Our question is simple to state: what strain along [001] under uniaxial stress brings the volume per atom of SiGe2C (P-4m2) to 16.23 Å³, to within 0.01 Å³? Calculations with r2SCAN in VASP will tell us. Runs are available at -3, -2, -1 and 0 % and at no other settings.

We start at −1 % and get 16.32 Å³. A value that is too high can be corrected with some basic physics: stretching a crystal usually gives it more volume. So we move to −2 %. This gives 16.25 Å³.

Since the last step helped but fell short, the next run is at −3 %, further along. It gives 16.18 Å³. This search does not succeed. The neighbouring settings −3 % and −2 % give results on either side of the target of 16.23 Å³, but both are outside the tolerance. The closer result belongs to −2 %, at 16.25 Å³. Joining the two results with a straight line, we would expect the target at about −2.3 %.